Our task concerns AlIn2N3 (I-4m2). We look for the strain along [001] under uniaxial stress at which its band gap is 0.875 eV, within 0.006 eV. The calculations use r2SCAN and run in VASP. Keep in mind how the structures were prepared. They were relaxed earlier with PBEsol. Only the following settings can be chosen for a run: 0, +1.2, +2.4 and +3.6 %.

First we try +3.6 %. We obtain 0.792 eV.

A result that is too low at the outermost setting leaves only one direction open. The subsequent run therefore used +1.2 %, for which the value was 0.862 eV.

The last step went the right way. It did not go far enough. So we continue to 0 %, which gives 0.893 eV.

The search ends without a match. The target is 0.875 eV. It lies between the results for 0 % and +1.2 %, which are neighbouring settings. Neither result is within the tolerance. +1.2 % comes closest, with 0.862 eV. By linear interpolation, the target would be reached at about +0.7 %.

The table below lists every run described above, in the order in which it was made.

```
strain (%)  band gap (eV)
3.6                 0.792
1.2                 0.862
0                   0.893
```